### Adjusting biaxial strain in the (100) plane to reach a set volume per atom for Fe3Ni4 (C2/m)

This report covers a search for the biaxial strain in the (100) plane that gives Fe3Ni4 (C2/m) a volume per atom of 10.94 Å³ within 0.02 Å³, based on PBE calculations in the unnamed code. No settings other than -3, -2, -1 and 0 % can be run.

A first run at 0 % gives a value of 11.30 Å³.

The result so far is too high, and stretching a crystal usually gives it more volume. On that basis the search continues with -2 %, which returns 11.07 Å³.

Fitting a straight line to the last two results puts the target near -3.1 %. A run at -3 %, the nearest available setting, yields 10.95 Å³.

This agrees with the target within tolerance, which ends the search.

All runs from this section are given below in order of execution.

```
strain (%)  volume per atom (Å³)
0                          11.30
-2                         11.07
-3                         10.95
```